Which biaxial strain in the (0001) plane gives Se (P3_221) the wanted mean nearest-neighbour distance

The goal is the biaxial strain in the (0001) plane at which Se (P3_221) has a mean nearest-neighbour distance of 2.4934 Å, to within 0.0005 Å. Runs use vdW-DF-cx in SIESTA 5.4.2. Settings available for runs: -1, -0.5, 0, +0.5 and +1 %. Intermediate values are not covered.

A first run at 0 % yields 2.4964 Å. The result lies above the target. To find the direction, a second run at +0.5 % follows, giving 2.4942 Å.

Still short of the target, so we continue in the same direction to +1 % and get 2.4919 Å. No setting reaches the target. +0.5 % and +1 % are neighbouring settings whose results bracket 2.4934 Å, but neither lies within the tolerance. The closer one is +0.5 %, with 2.4942 Å. A straight line between the two results reaches the target at about +0.67 %.